Strain along [100] under uniaxial stress required for a given transverse strain of Zr2Hf3TiN6 (Cm)

The target is a transverse strain of 0.25 % ± 0.03 % for Zr2Hf3TiN6 (Cm). The strain along [100] under uniaxial stress is varied, and each setting is evaluated with MACE-MPA-0 in MACE. Calculations are available only at -1, -0.5, +0.5 and +1 %.

An initial calculation at +1 % resulted in -0.25 %.

Because a crystal that is stretched in one direction usually shrinks across it, a result that is too low indicates on which side the next setting lies. -0.5 % was therefore run, giving 0.13 %.

Joining the last two results by a straight line puts the target at roughly -0.97 %. At -1 %, the nearest available setting, the result was 0.26 %.

With this result inside the tolerance, the search was concluded after three runs.